The strain along [010] under uniaxial stress required for PdPt5SiGe2 (Amm2) to have a density of 15.581 g/cm³, within a tolerance of 0.005 g/cm³, is found through a series of PBEsol calculations in VASP. Calculations are available only at the settings -1.5, 0, +1.5 and +3 %.

A first calculation at 0 % yields 15.619 g/cm³.

Physical reasoning fixes the next step. The present value is too high, and stretching a crystal usually lowers its density, so the search continues with +1.5 %, giving 15.583 g/cm³. With the result inside the tolerance, the search is complete after two runs.